This record follows a search through 11 phosphorus-doped crystals that contain germanium for a maximum gap near the Fermi level of 0.672 eV, within 0.070 eV. Each candidate is calculated in turn with r2SCAN, using the unnamed code.

Earlier calculations give the change in volume per atom for every candidate, as shown in the following table.

```
candidate   crystal structure                                                            defect  change in volume (%)
Si2Ge3Sn                I-4m2  P-doped, +1% biaxial strain in the (001) plane, cell of 30 atoms                 -0.51
Si9Ge                      Cm                                         P-doped, cell of 30 atoms                 -0.85
Ge2SnTe2Se                 Cm                                         P-doped, cell of 24 atoms                 -4.21
Cu2HgGeS4              Pmn2_1                                         P-doped, cell of 32 atoms                  0.17
MgSc2GeO6              P2_1/c                                         P-doped, cell of 40 atoms                  5.73
GeSb2Te4                  R3m                                         P-doped, cell of 28 atoms                 -3.36
SiGeO4                 C222_1                                         P-doped, cell of 24 atoms                  7.40
CdCu2GeSe4              I-42m                                         P-doped, cell of 32 atoms                 -0.90
CaTiGeO5                 C2/c                                         P-doped, cell of 32 atoms                  4.08
SiGe3                    C2/m                                         P-doped, cell of 48 atoms                  0.23
Si2GeSn                   R3m                                         P-doped, cell of 28 atoms                 -0.37
```

For phosphorus-doped crystals that contain germanium, earlier results suggest that a larger change in volume per atom usually comes with a larger maximum gap near the Fermi level, and the search follows this.

The first candidate is P-doped SiGeO4, whose maximum gap near the Fermi level comes out at 1.967 eV.

The result lies above the target, so the search moves to a smaller change in volume per atom. P-doped SiGe3, at 0.23 %, gives 0.534 eV.

Too low. Moving to a larger change in volume per atom, the search takes P-doped CaTiGeO5, at 4.08 %, which returns 1.207 eV.

No candidate was found. Going by the results collected and the rule used to choose candidates, a crystal that meets the target would have a change in volume per atom between 0.23 % and 4.08 %. None of the candidates still untried falls there. The best result, 0.534 eV, belongs to P-doped SiGe3.